## Searching sheets that contain lead for a target energy above the bulk

Target: an energy above the bulk of 0.434 J/m², within 0.020 J/m², among 11 sheets that contain lead. Candidates were calculated one by one with rev-vdW-DF2 in VASP.

From earlier calculations, the candidates have the following mean nearest-neighbour distances:

```
candidate          form  mean nearest-neighbour distance (Å)
SnPbO2         5 layers                                 2.27
Si3SnPbC3      2 layers                                 2.06
AgPb4ClO4      2 layers                                 2.31
PbBr2          4 layers                                 3.05
PbI2           4 layers                                 3.25
SrPbPI         2 layers                                 3.00
HgPbSe2        3 layers                                 2.73
PbC2O4     single layer                                 1.42
PbIBr          4 layers                                 3.12
NiPbI4     single layer                                 2.86
CdPbBr4    single layer                                 2.86
```

Among earlier results for sheets that contain lead, those with a larger mean nearest-neighbour distance mostly have a lower energy above the bulk, which guides the choice here.

Starting with PbI2, we obtain 0.172 J/m².

Since the value falls short, we chose AgPb4ClO4, with a smaller mean nearest-neighbour distance of 2.31 Å, and obtained 0.478 J/m².

Too high. A larger mean nearest-neighbour distance should help, so HgPbSe2 (2.73 Å) comes next, giving 0.292 J/m².

The search ends without a match. Judging by the results so far and the rule that guided the search, the crystal sought should have a mean nearest-neighbour distance between 2.31 Å and 2.73 Å, but none of the untried candidates falls within that range. The closest result was that of AgPb4ClO4, at 0.478 J/m².